Here we search 10 films that contain magnesium for a maximum atomic spin moment of 0.507 μB, to within 0.100 μB. Each candidate is calculated in turn with PBE, using VASP. The table below shows each candidate's mean nearest-neighbour distance, as found in earlier calculations.

| candidate | crystal structure | film | mean nearest-neighbour distance (Å) |
|---|---|---|---|
| Mg7Ni2O9(110) | – | 14 Å, Ni at the surface | 2.0674 |
| Mg3Zn2Cu3O8(100) | – | 8 Å, Cu at the surface | 2.0784 |
| Mg3Ni2O5(0001) | – | 11 Å, Ni at the surface | 2.0342 |
| MgCu2O3(010) | Pmmn | 9.5 Å | 1.9657 |
| MgFeB4(11-20) | P6/mmm | 4.5 Å | 1.9090 |
| Mg2Fe3Rh5(110) | – | 11 Å, Mg at the surface | 2.5417 |
| MgNiO2(001) | – | 8 Å, Mg at the surface | 2.0927 |
| Mg5Ni2O7(110) | – | 10 Å, Ni at the surface | 2.0568 |
| MgMnS2(010) | Cm | 7.3 Å | 2.4019 |
| MgMn2Ir(100) | Ama2 | 6.7 Å | 2.6701 |

Previous results for films that contain magnesium point to a simple pattern. Where the mean nearest-neighbour distance is larger, the maximum atomic spin moment is mostly larger as well, and the search follows that.

The search opens with Mg7Ni2O9(110), and the result is 1.500 μB.

Above target. Next is MgFeB4(11-20), chosen for its smaller mean nearest-neighbour distance (1.9090 Å), and it gives 0.491 μB.

This is the crystal we were looking for, found after two runs.